At what share of Ge replaced by Si does the lattice parameter c of Ge (R-3) reach 5.69 Å, within 0.01 Å? Calculations with r2SCAN in GPAW 26.7.0 were used to find out. Calculations are available only at the following settings: 0, 12.5, 50, 87.5 and 100 %.

At 12.5 %, the starting point, the result is 5.89 Å. The result lies above the target. To learn which way to move, a second run was made at 50 %, and it gives 5.79 Å. A straight-line estimate through the last two runs lands at about 88 %. Since 87.5 % is the nearest available setting, that was run next, giving 5.69 Å. That meets the target within the tolerance, which ends the search after three runs.

For reference, here are the runs from this entry in the order in which they were done.

```
share replaced (%)  c (Å)
12.5                 5.89
50                   5.79
87.5                 5.69
```